The Young's modulus of SiGe3O8 (C2/m) depends on the share of Ge replaced by Sn. Which share of Ge replaced by Sn gives 292 GPa, within 4 GPa? SevenNet-l3i5+D3(BJ) calculations in SevenNet 0.13.0 are used to find out. Runs are available only at 0, 33.3, 66.7 and 100 %.

The search starts at 0 %. The result is 352 GPa.

First run: extreme setting, value too high. Remaining settings lie on one side. Run at 66.7 % gives 290 GPa.

This meets the target. At 66.7 % the value is 290 GPa. The search took two runs.

An interpolation between the runs puts exactly 292 GPa at about 64.5 %.